## Which biaxial strain in the (001) plane gives Cs2GaFeS4 (C2) the wanted band gap

Question: at which biaxial strain in the (001) plane does the band gap of Cs2GaFeS4 (C2) reach 0.425 eV, within 0.006 eV? Answered by calculations with LDA in GPAW. Available settings for the runs: -3, -1.5, 0, +1.5 and +3 %. No other values can be run.

First run at 0 %: 0.500 eV. Result too high, direction unknown from one point. Run at +1.5 % gives 0.528 eV. From a linear estimate through the last two points, the target lies at about -4.0 %. The nearest setting available is -3 %, which gives 0.425 eV. The target was 0.425 eV, and this result is within tolerance. Done.